This search looks for the biaxial strain in the (010) plane that brings the density of NaIO2F2 (Cmcm) to 3.89 g/cm³ within 0.01 g/cm³. All runs use PBEsol in CP2K 2026.2. At present, the calculations can be carried out at -1.2, 0, +1.2 and +2.4 % only.

The first run, at 0 %, gives 3.81 g/cm³.

At present the value is too low. Physics tells us that stretching a crystal usually lowers its density, so -1.2 % comes next. Its result is 3.89 g/cm³.

With this result inside the tolerance, no further runs are needed.